For Mn2ZnTe3 (P-3m1), the strain along [0001] under uniaxial stress is sought at which the volume per atom comes to 20.83 Å³ within 0.01 Å³. The runs use LDA in VASP. Calculations are available only at the following settings: -1.5, -1, -0.5 and 0 %.

The search begins at 0 %, with a result of 20.91 Å³. The result is too high, and because stretching a crystal usually gives it more volume, the next setting is -1 %. It yields 20.83 Å³. The target of 20.83 Å³ is thus met within the tolerance, and the search stops here.